## Finding a wanted electron affinity among sheets that contain chlorine

I sought, among 9 sheets that contain chlorine, a crystal with an electron affinity of 2.994 eV within 0.100 eV. The electron affinity was computed with PW91 in SIESTA 5.4.2, one candidate at a time.

For each candidate I already have the band gap from previous calculations, which the following table lists.

```
candidate	band gap (eV)
ScCl3	3.8
CrBr2Cl	1.5
AlCl3	5.3
CrCl3	1.8
LaCl3	4.5
Al2Cl5F	5.3
LuCl3	5.1
GaCl3	3.7
PbCl2	3.1
```

My choice is guided by earlier results for sheets that contain chlorine, in which those with a larger band gap mostly show a smaller electron affinity.

I began with GaCl3, for which the electron affinity comes out as 4.117 eV. As the value is too high, I went on to AlCl3, whose band gap of 5.3 eV is larger. The calculation gives 2.398 eV. A linear estimate from the last two results places the target near a band gap of 4.7 eV. The closest remaining candidate is LaCl3 (4.5 eV), which gives 3.663 eV. A straight line through the last two results puts the target at a band gap of about 4.9 eV. Of the remaining candidates, LuCl3 comes nearest, at 5.1 eV, and it gives 2.979 eV. This crystal is the one sought, and four runs were enough to find it.